We search 8 crystals of space group C2/m that contain oxygen for a band gap of 2.013 eV, within 0.200 eV, running PBE in VASP 6.6.1 on a single candidate at each step. Earlier calculations give the formation energy of each candidate, as listed below.

| candidate | formation energy (eV/atom) |
|---|---|
| NaLiNi2O4 | -1.20 |
| Sr2ZrGeO6 | -2.79 |
| Sr2ZrNbO6 | -3.06 |
| Sr2ZrPbO6 | -2.52 |
| Na2CrInO4 | -1.74 |
| HfZnO3 | -2.65 |
| ZrO2 | -3.41 |
| Mg2In2O5 | -2.00 |

Earlier results for crystals of space group C2/m that contain oxygen show that those with a higher formation energy mostly have a smaller band gap. This guides the choice of the next candidate.

1. First, we calculate ZrO2 and obtain 4.352 eV.
2. The result lies above the target. We move to a higher formation energy and take Sr2ZrPbO6 (-2.52 eV/atom), which yields 1.995 eV.

This crystal matches the target of 2.013 eV, so no further candidate is needed.